The aim is to find, among 15 crystals of space group C2/m, one with a volume per atom of 13.757 Å³, within 0.900 Å³. Candidates are calculated one after the other with PET-OMat-S in UPET. For each candidate, the mean atomic mass is known in advance. The table lists it.

| candidate | mean atomic mass (u) |
|---|---|
| Sc3Al2GaN6 | 29 |
| TaPO5 | 42 |
| Hf2WMoN4 | 87 |
| Al7Cu | 32 |
| Au2As3 | 124 |
| MoAs2 | 82 |
| Pb4TeSe3 | 149 |
| TaW3Si8 | 80 |
| In2NiCu | 88 |
| CsLi2AuS2 | 68 |
| Bi3Sb4Br3 | 135 |
| Sc5Al2N7 | 27 |
| Nb3CN2 | 53 |
| Ga2Ru3Sb2 | 98 |
| Na2CoRuO4 | 34 |

The choice of the next candidate follows a trend from earlier results for crystals of space group C2/m: where the mean atomic mass is higher, the volume per atom is mostly larger as well.

For Sc5Al2N7, the first candidate, the volume per atom is 10.731 Å³.

This is too low, so the next candidate has a higher mean atomic mass: TaPO5, with 42 u. It gives 13.445 Å³.

The crystal meets the criterion, so no further candidate is needed. Total: two runs.